**Setting the Fermi velocity of Ru (hcp) through the biaxial strain in the (0001) plane**

This workflow searches for the biaxial strain in the (0001) plane that brings the Fermi velocity of Ru (hcp) to 6.713 ×10⁵ m/s (tolerance 0.010 ×10⁵ m/s). Each run is a revPBE calculation in SIESTA 5.4.2. Only the settings -3, -2, -1 and 0 % are available for runs in this workflow.

Starting at -2 % gives a value of 6.805 ×10⁵ m/s. The value is above the target. With only one point, the direction is not yet known, so the next run is at -3 %, giving 6.890 ×10⁵ m/s. A linear estimate from the last two results puts the target at roughly -0.9 %, so the next run is at -1 %. It gives 6.706 ×10⁵ m/s. This lies within the tolerance, so the search ends.